Using PBEsol in GPAW, I searched for the pressure at which W2MoS9 (Cmmm) has a lattice parameter b of 15.60 Å, to within 0.01 Å. The available runs cover 0, 0.5, 1 and 2 GPa and nothing in between.

I start at 0 GPa and get 15.64 Å.

With the value too high, I used what is known from physics: pressure usually shortens the lattice parameters. That pointed me to 0.5 GPa, and the run gave 15.60 Å.

This lies close enough to the target of 15.60 Å, and I stopped after two runs.